Which of 11 sulfur-doped crystals has a change in volume per atom of 1.40 %, within 0.20 %? The change in volume per atom is calculated with PBE in Quantum ESPRESSO 7.5 for one candidate at a time.

For each candidate, earlier calculations give the distance to the site's neighbours shown in the table.

| candidate | crystal structure | defect | mean distance to neighbours (Å) |
|---|---|---|---|
| SrAgN | P4_2/mmc | S-doped, cell of 24 atoms | 2.3129 |
| Cs3Y3N2 | P-62m | S-doped, cell of 24 atoms | 2.7948 |
| Ga4As3P | P-43m | S-doped, cell of 32 atoms | 2.5150 |
| NaBr | rock salt | S-doped, cell of 32 atoms | 2.9611 |
| Ga6SbAs2P3 | P3m1 | S-doped, cell of 36 atoms | 2.5060 |
| TlCl | rock salt | S-doped, cell of 32 atoms | 3.0870 |
| Ti2NbN3 | P-3m1 | S-doped, cell of 24 atoms | 2.3746 |
| TaNb4CN4 | P-6m2 | S-doped, cell of 40 atoms | 2.3612 |
| In2AsP | C222 | S-doped, +1% biaxial strain in the (110) plane, cell of 32 atoms | 2.6926 |
| Ga3AlN4 | P3m1 | S-doped, cell of 32 atoms | 2.2870 |
| HgCdSe2 | P3m1 | S-doped, cell of 36 atoms | 2.6031 |

Since earlier results for sulfur-doped crystals show a larger distance to the site's neighbours mostly going with a smaller change in volume per atom, the candidates are chosen accordingly.

The first candidate is S-doped Cs3Y3N2, and its change in volume per atom comes out as 0.21 %.

With the result below the target, S-doped In2AsP is chosen for its smaller distance to the site's neighbours of 2.6926 Å. It gives 0.14 %.

Against expectation, S-doped In2AsP led away from the target, so factors besides the distance to the site's neighbours matter. The search continues nonetheless. Next, because the value is too low, comes S-doped Ga4As3P, whose distance to the site's neighbours of 2.5150 Å is smaller. Its result is 1.29 %.

The crystal thus meets the target within the tolerance, and the search ended.